## Search among crystals of the Cu3Au type for a chosen lattice parameter a

This entry searches 8 crystals of the Cu3Au type for a lattice parameter a of 3.84 Å, within 0.02 Å. Each candidate is calculated in turn with LDA in Quantum ESPRESSO 7.5. Known values of mean atomic mass for the candidates:

```
candidate  mean atomic mass (u)
Ni3Pb                        96
TaCo3                        89
Ni3Sn                        74
Ni3Ge                        62
Ni3Si                        51
GaRu3                        93
La3Sn                       134
TaGa3                        98
```

The choice is guided by earlier results for crystals of the Cu3Au type. In these, a higher mean atomic mass mostly comes with a larger lattice parameter a.

1. The first run is for Ni3Si. Its lattice parameter a is 3.43 Å.
2. The value falls short. Moving to a higher mean atomic mass, the next candidate is Ni3Sn (74 u). It gives 3.64 Å.
3. Linear estimate from the last two results: mean atomic mass of about 96 u. Nearest remaining candidate: Ni3Pb, at 96 u. Result: 3.71 Å.
4. This is too low. A crystal with a higher mean atomic mass is next: TaGa3, with 98 u. It gives 3.94 Å.

Search closed without a match after four runs. The results so far and the search rule put the wanted mean atomic mass between 96 u and 98 u. No untried candidate has a mean atomic mass in that interval. The closest result was that of TaGa3, at 3.94 Å.